TiO2 (Pnma): finding the biaxial strain in the (100) plane that gives the wanted band gap

We want the band gap of TiO2 (Pnma) to be 2.956 eV, give or take 0.007 eV. The setting we change is the biaxial strain in the (100) plane. Each run is an r2SCAN+D3(BJ) calculation in the unnamed plane-wave code. The structures used here come from an earlier relaxation with r2SCAN. Only a fixed set of settings can be run: -1.2, 0, +1.2 and +2.4 %.

We start at +2.4 %. The result is 2.855 eV. The first run sat at one end of the settings, and the value was too low. There is nowhere to go but the other way. So the next run uses 0 %, which gives 2.954 eV. Good, that is within the tolerance. No more runs are needed.